How to find the biaxial strain in the (001) plane that gives GdBi2ClO4 (P4/mmm) a wanted mean nearest-neighbour distance

At which biaxial strain in the (001) plane does the mean nearest-neighbour distance of GdBi2ClO4 (P4/mmm) reach 2.3724 Å, within 0.0020 Å? We answer this with calculations using HSE06 in the unnamed code. Runs are available at -3, -2, -1 and 0 % and at no other settings.

We start at 0 % and get 2.3931 Å. The result is too high, and stretching a crystal usually moves its atoms apart. Following that, we choose −2 % for the next run and obtain 2.3717 Å. This lies within the tolerance, so we are done. Exactly 2.3724 Å would come at roughly −1.93 %, as interpolation between the runs shows.